Choosing among crystals of three elements by density

In this exercise, the density of 10 crystals of three elements is calculated one candidate at a time, using PBE in VASP, until one comes within 0.300 g/cm³ of 7.620 g/cm³. The mean atomic mass needs no calculation, as it is known for all candidates. It is shown in the table below.

```json
[
  {"candidate": "La5YO9 (R3)", "mean atomic mass (u)": 61.83},
  {"candidate": "AuIrMo6 (Pm-3)", "mean atomic mass (u)": 120.61},
  {"candidate": "Ta3NbP4 (Pm)", "mean atomic mass (u)": 94.96},
  {"candidate": "NbWMo2 (P2/m)", "mean atomic mass (u)": 117.16},
  {"candidate": "ScAl5N6 (R3)", "mean atomic mass (u)": 21.99},
  {"candidate": "BaLiBi (P-62m)", "mean atomic mass (u)": 117.75},
  {"candidate": "ZnCd3O4 (P-6m2)", "mean atomic mass (u)": 58.33},
  {"candidate": "Ga3In2Sb5 (C2)", "mean atomic mass (u)": 104.76},
  {"candidate": "VMnB8 (P2/m)", "mean atomic mass (u)": 19.24},
  {"candidate": "LuTaO4 (C2/m)", "mean atomic mass (u)": 69.99}
]
```

To guide the choice, we rely on earlier results for crystals of three elements: where the mean atomic mass is higher, the density is mostly higher as well. First, ZnCd3O4 is calculated, giving a density of 6.390 g/cm³. The value lies below the target, and the next choice is therefore LuTaO4, with a higher mean atomic mass of 69.99 u. Its result is 7.664 g/cm³. This is the crystal we were looking for, so the search stops here.